### Which of the crystals of space group R3m has the mean nearest-neighbour distance we want

Out of 13 crystals of space group R3m, we want the one with a mean nearest-neighbour distance of 2.598 Å, give or take 0.020 Å. Each candidate gets its own PET-MAD-S 1.6 run in UPET 0.3.1. Here's the mean atomic mass of each candidate. That part is known already.

| candidate | mean atomic mass (u) |
|---|---|
| Al2In2BAs5 | 66.90 |
| YNbCS | 56.47 |
| In5As3P2 | 86.08 |
| TiMoSiC | 45.98 |
| LaCuSbCl | 89.92 |
| AlGa3P4 | 45.01 |
| Pt4Te3SeS4 | 114.19 |
| SiSn3 | 96.05 |
| Al5P3N2 | 25.58 |
| ZrTaSiC | 78.07 |
| LiNbO3 | 29.57 |
| Ga2In2SbAs3 | 89.45 |
| In2SbP | 95.59 |

Earlier results on crystals of space group R3m tell us something. Mean atomic masses and mean nearest-neighbour distances mostly rise together there. A higher mean atomic mass points to a larger mean nearest-neighbour distance. That guides the search.

First candidate: SiSn3. Result: 2.673 Å. Too high. So next we want a lower mean atomic mass. That's In5As3P2, at 86.08 u. It gives 2.590 Å. Good. This is the crystal we wanted.